At which share of Pb replaced by Si does ZnPbCl6 (single layer) have a mean nearest-neighbour distance of 2.249 Å, within 0.010 Å? Calculations with PBEsol in VASP provide the answer. We cannot choose the setting freely, because runs are possible only at 0, 33.3, 66.7 and 100 %.

Our first run is at 0 %. It gives 2.462 Å. Since the first run, made at the end of the range, gave a value that was too high, every setting that could lower it lies on the same side. We take 66.7 % next and find 2.315 Å. From a straight line through the two latest points, the target should lie near 97 %. The closest setting available, 100 %, yields 2.247 Å. This agrees with the target within the tolerance, which concludes the search.